In this exercise I search 8 crystals that contain zinc for a volume per atom of 12.29 Å³, within 0.50 Å³, calculating one candidate at a time with PBE in the unnamed plane-wave code. Below is the mean atomic mass of all candidates, known before the search.

| candidate | structure | mean atomic mass (u) |
|---|---|---|
| Zn2BeSe3 | I-4m2 | 63 |
| ZnCd3Se2S2 | Pmn2_1 | 78 |
| ZnBe4Se | P-6m2 | 30 |
| ZnH2 | CdI2 type | 22 |
| Zn3SnO | Pm-3m | 66 |
| TaZn2B3 | Pmmm | 57 |
| ZnSn2N2 | P4mm | 66 |
| Zn2Sb3 | R-3c | 99 |

Among crystals that contain zinc, earlier results show that a higher mean atomic mass mostly comes with a larger volume per atom. So I use the mean atomic mass to decide which candidate to try.

Starting with Zn2Sb3, I find 25.57 Å³.

I need a lower value, so I go to a crystal with a lower mean atomic mass. For ZnBe4Se, with 30 u, I get 13.61 Å³.

From a linear estimate through the last two results, I expect the target near a mean atomic mass of 22 u. The closest remaining candidate is ZnH2, at 22 u. It yields 11.62 Å³.

At this point I have to report that the search found nothing. From the rule I followed and the results collected, the mean atomic mass of the wanted crystal should lie between 22 u and 30 u. No candidate still on my list has a mean atomic mass in that range. For comparison, the closest result was ZnH2's, 11.62 Å³.